**Search among crystals that contain lead for a given elastic constant C13**

The aim is to find which of 10 crystals that contain lead has an elastic constant C13 of 40.48 GPa, within 1.00 GPa. The elastic constant C13 is calculated for one candidate at a time with PET-OMAD-S in UPET.

The table lists the mean nearest-neighbour distance of each candidate, taken from earlier calculations.

```
candidate	mean nearest-neighbour distance (Å)
Li2SnPbTe4 (I-4)	2.79
Ge4SnPb4C (R3m)	2.58
Li2PbBiSb (P4mm)	2.91
Si2Ge2PbC (P3m1)	2.27
MgPb2SeS2 (I4/mmm)	2.72
Pb4Te2SeS (P4/mmm)	3.12
Cu2PbAsP (P4mm)	2.50
Ag2PbAsP (P4mm)	2.69
CdPb4Te5 (I4/m)	3.09
PbBrF (P4/nmm)	2.75
```

The candidates are crystals that contain lead. For such crystals that contain lead, earlier results link a larger mean nearest-neighbour distance with a lower elastic constant C13 in most cases. The choice relies on this link.

For the first candidate, Li2SnPbTe4, the elastic constant C13 comes out as 20.32 GPa.

The value falls short of the target, so the search moves to a smaller mean nearest-neighbour distance. Cu2PbAsP, at 2.50 Å, gives 50.09 GPa.

Fitting a straight line to the last two points gives a target mean nearest-neighbour distance near 2.59 Å. Ge4SnPb4C, with 2.58 Å, is the nearest candidate left and gives 28.49 GPa.

No remaining candidate has a mean nearest-neighbour distance between 2.50 Å and 2.58 Å, which is where the results and the search rule place the wanted crystal. The search therefore ends without a match after three runs. Of the crystals computed, Cu2PbAsP came closest, with 50.09 GPa.